Task: find the biaxial strain in the (010) plane at which the density of Hf2GeSnO8 (Cmmm) reaches 8.19 g/cm³, within 0.02 g/cm³. Calculations with r2SCAN in VASP answer this. Runs are possible only at -1.5, -0.75, 0, +0.75 and +1.5 %.

The first run, at 0 %, gives 8.09 g/cm³.
Current value: too low. It is known that stretching a crystal usually lowers its density. Accordingly, -0.75 % comes next and gives 8.20 g/cm³.
Close enough to 8.19 g/cm³. The search stops after two runs.